The aim is the pressure at which the lattice parameter a of AlB5P3N3 (Amm2) comes to 6.410 Å, within 0.030 Å. The runs use r2SCAN+rVV10 in VASP 6.6.1. The accessible settings are limited to 0, 1.5, 3 and 6 GPa.

Run one, at 3 GPa: 6.240 Å. The value so far is too low. Since pressure usually shortens the lattice parameters, the next run uses 0 GPa, which gives 6.662 Å. A straight line through the last two runs reaches the target at about 1.8 GPa. The nearest available setting, 1.5 GPa, gives 6.420 Å. The value falls within the tolerance, and no further runs are needed.